### Search among crystals that contain iodine for a target elastic constant C12

I looked among 8 crystals that contain iodine for an elastic constant C12 of 12 GPa, within 2 GPa. The elastic constant C12 was calculated for one candidate after another, with PBEsol in VASP.

Values of the formation energy from earlier calculations are available for all candidates. They are listed here.

```
candidate             formation energy (eV/atom)
Cs3RbIBrCl2 (P4/mmm)                      -1.857
Cs3I2Br (P4/mmm)                          -1.762
Pt2IN (P-4m2)                              0.577
InAgI2 (I4/mcm)                           -0.456
Tl2IBr (P4/mmm)                           -0.798
Sc3C2I (P-3m1)                            -0.788
Na2AgI3 (P-3m1)                           -1.030
SrCaPI (P4/mmm)                           -1.255
```

Among crystals that contain iodine, earlier results show that those with a higher formation energy mostly have a higher elastic constant C12. I used this to guide the choice. For the first candidate, Pt2IN, the elastic constant C12 is 81 GPa. Too high, so I looked for a lower formation energy and took SrCaPI (-1.255 eV/atom). The result is 34 GPa. The result lies above the target, so the next candidate was Cs3RbIBrCl2, with a lower formation energy of -1.857 eV/atom. Its result is 4 GPa. A straight line through the last two results puts the target at a formation energy of about -1.696 eV/atom. Of the remaining candidates, Cs3I2Br comes closest (-1.762 eV/atom), and it gives 7 GPa. I made four runs in total and did not find the crystal I was looking for. By the rule behind the search and the values obtained, its formation energy should lie between -1.762 eV/atom and -1.255 eV/atom. None of the candidates left untried falls in that window. The nearest value came from Cs3I2Br, with 7 GPa.